The task is to find, among 9 crystals that contain oxygen, a crystal whose density is 6.51 g/cm³ to within 0.20 g/cm³. I run r2SCAN calculations in GPAW 26.7.0 for one candidate after another.

I do not need to calculate the mean atomic mass. It is known for all candidates and listed here.

```
candidate            mean atomic mass (u)
NaTi2BiO6 (C2/m)                     42.4
Na2O (antifluorite)                  20.7
ZrTiSn2O6 (P4/mmm)                   47.3
ZnO (rock salt)                      40.7
HfTiPb2O6 (Fm-3m)                    73.7
BaSrZnWO6 (F-43m)                    57.0
ZnGeO3 (R-3)                         37.2
NaO (P6_3/mmc)                       19.5
LaNbO4 (P-4m2)                       49.3
```

For crystals that contain oxygen, earlier results suggest that the density is mostly higher where the mean atomic mass is higher. I let this guide the search.

My first calculation is for BaSrZnWO6, and it gives 7.27 g/cm³. The result lies above the target. Next I take LaNbO4, with a lower mean atomic mass of 49.3 u, and obtain 6.50 g/cm³. This candidate is the one I wanted, found after two runs.